**Finding the biaxial strain in the (001) plane that gives HfSi2SnO8 (I-4m2) a chosen minimum direct gap**

The question: at which biaxial strain in the (001) plane does the minimum direct gap of HfSi2SnO8 (I-4m2) reach 3.065 eV, within 0.020 eV? Calculations with PBE in VASP 6.6.1 answer it. Only the settings -3.6, -2.4, -1.2 and 0 % are open to us.

At 0 %, the first run yields 2.627 eV.

The search starts at the edge of the range of settings. That first value is already too low. So every remaining candidate lies on one side. Next comes -1.2 %. The result is 2.765 eV.

A linear estimate from the last two runs points to about -3.8 %. The closest setting we can use is -3.6 %. The result there is 3.064 eV.

That result is close enough to the target of 3.065 eV. The search stops here.